## Screening point defects in crystals that contain copper by change in volume per atom

I searched 9 point defects in crystals that contain copper for a change in volume per atom of 1.2 %, with a tolerance of 0.1 %, calculating one candidate at a time with vdW-DF-cx in SIESTA. From earlier calculations I already had the distance to the site's neighbours of each candidate:

| candidate | crystal structure | defect | mean distance to neighbours (Å) |
|---|---|---|---|
| CdCu2SnO4 | C2/m | 12.5% Zn | 1.888 |
| Li4CuAgBi2 | R3m | 25% Sn | 2.994 |
| InCuAgPt | Pmmm | 25% Zn | 2.837 |
| ScGaCu2O4 | P-3m1 | Zn-doped, cell of 32 atoms | 2.116 |
| Cu5Au2Pd | P4/mmm | 25% Hg | 2.674 |
| Co3Cu | P-6m2 | 16.7% Ni | 2.454 |
| ZnCuO2 | R3m | 25% In | 2.087 |
| SrCu2Sb2 | P4/nmm | 25% Bi | 2.724 |
| GaCuI4 | C2/m | 25% Si | 2.905 |

In earlier results for point defects in crystals that contain copper, the ones with a larger distance to the site's neighbours mostly had a smaller change in volume per atom, which is what I used here.

I began with Co3Cu with 16.7% Ni. Its change in volume per atom comes out at 0.3 %. To bring the value up, Zn-doped ScGaCu2O4 is chosen for its smaller distance to the site's neighbours (2.116 Å). Result: 0.5 %. That is too low. The next candidate has a smaller distance to the site's neighbours. It is CdCu2SnO4 with 12.5% Zn, at 1.888 Å, and it gives 1.2 %. So this crystal is the answer, after three runs.